This workflow searches 9 crystals of space group P2_1/m that contain hydrogen for a band gap of 2.4 eV, accepting results within 0.1 eV. Each candidate is calculated in turn with PBE in VASP. The formation energy of each candidate is known from earlier calculations and is listed below.

| candidate | formation energy (eV/atom) |
|---|---|
| CsPH2O4 | -1.8561 |
| Li4H3IO3 | -1.5574 |
| CaMgH4 | -0.3470 |
| CsAsH2O4 | -1.3694 |
| Li4H3ClO3 | -1.6392 |
| KH2N | -0.3537 |
| Li4H3BrO3 | -1.6063 |
| KPH2 | -0.2833 |
| RbPH2O4 | -1.8460 |

The choice of candidate is guided by earlier results for crystals of space group P2_1/m that contain hydrogen: in these, the formation energy and band gap mostly move in opposite directions, so a higher formation energy points to a smaller band gap.

The first candidate is Li4H3ClO3, with a calculated band gap of 4.7 eV.

Too high. The next choice is CaMgH4, whose formation energy of -0.3470 eV/atom is higher, and it yields 2.4 eV.

This crystal meets the target of 2.4 eV, which concludes the search after two runs.